**Pressure needed to reach a target volume per atom in Co2NiPtSi4 (Pm)**

At which pressure does the volume per atom of Co2NiPtSi4 (Pm) reach 12.19 Å³, within 0.02 Å³? This is answered here by calculations with PBEsol in GPAW. The runs were limited to 0, 1.5, 3, 4.5 and 6 GPa, and any answer has to be chosen from among these settings.

The first run, at 6 GPa, gives 12.12 Å³. The value so far is too low. Since pressure lowers the volume per atom, the next setting to try is 4.5 GPa, which gives 12.20 Å³. That result is close enough to the target of 12.19 Å³, and no further runs are needed.